**Target mean nearest-neighbour distance search in crystals that contain germanium**

Using UPET with PET-OMAD-S, candidates from 9 crystals that contain germanium are calculated one by one until one has a mean nearest-neighbour distance of 2.384 Å within 0.010 Å. Already known for every candidate is its mean atomic mass, given here.

```
candidate,structure,mean atomic mass (u)
Si3Ge,Pmma,39.2
Pd5IrSi2Ge,Amm2,94.8
CdGeP2,I-42d,61.7
Pt6GeSb,I4mm,170.6
Ge3SnTe2S2,P4/mmm,82.0
Si3Ge2SnC2,Cmm2,46.5
Si5Ge2Sn,Cm,50.5
Ge3Sb4,Fd-3m,100.7
ZrPtGe,half-Heusler,119.6
```

The choice is guided by earlier results for crystals that contain germanium: where the mean atomic mass is higher, the mean nearest-neighbour distance is mostly larger too. First up: Ge3SnTe2S2, with a mean nearest-neighbour distance of 2.831 Å. Too high. Turning to a lower mean atomic mass, the next candidate is Si3Ge (39.2 u), which gives 2.366 Å. Drawing a straight line through the last two points suggests a mean atomic mass of roughly 40.9 u, so Si3Ge2SnC2 (46.5 u) is next. It gives 2.084 Å. The result for Si3Ge2SnC2 moved away from the target, against the rule of thumb, so mean atomic mass is not all that counts. The search goes on. Since the result falls short of the target, CdGeP2 follows, with a higher mean atomic mass of 61.7 u, and yields 2.386 Å. The search ends here, after four runs: this crystal meets the target, 2.384 Å.